Among 11 crystals that contain tantalum, we look for one with a Young's modulus of 193 GPa, to within 10 GPa. Candidates are calculated one after another with PET-OMat-S in UPET.

Table: formation energy for each candidate, taken from earlier calculations.

```
candidate,structure,formation energy (eV/atom)
ZrTaCN,P4/mmm,-1.166
Ta4Nb2N3,Cm,-0.925
Ta2Nb3Mo,P-3m1,-0.025
TaInCoRu,P4mm,-0.211
TaNbWC3,P-62c,-0.042
TaNb2Ru9,Cmmm,-0.128
Ta3W2MoN6,P3,-0.784
TaNi,P4/nmm,-0.242
Ta2W4CN5,P3m1,-0.425
TaMoSi3Ge,P4mm,-0.348
TaNbB2,Cc,-0.786
```

Guide for the search: in earlier results for crystals that contain tantalum, a higher formation energy mostly came with a lower Young's modulus.

First comes Ta2Nb3Mo, whose Young's modulus is 70 GPa. This is too low, so the next candidate has a lower formation energy: TaMoSi3Ge, at -0.348 eV/atom. It gives 325 GPa. The linear estimate from the last two results places the target near a formation energy of -0.181 eV/atom. The closest candidate left is TaInCoRu (-0.211 eV/atom), which yields 184 GPa. Its value matches the target of 193 GPa within the tolerance, so this is the crystal we were looking for.